### Matching a target phonon-limited resistivity at 300 K in LaH2 (fluorite) by varying the biaxial strain in the (001) plane

The task is set for LaH2 (fluorite). At which biaxial strain in the (001) plane does its phonon-limited resistivity at 300 K come to 16.27 μΩ cm, within 0.05 μΩ cm? Calculations with PBEsol in the unnamed code are used to answer this. Available settings: 0, +1, +2 and +3 %. No other settings can be run.

First, +2 % is tried. It gives 16.94 μΩ cm. This result is too high. To find the direction, a second run is needed. At 0 %, it gives 16.28 μΩ cm. The tolerance is met, so no further runs are needed.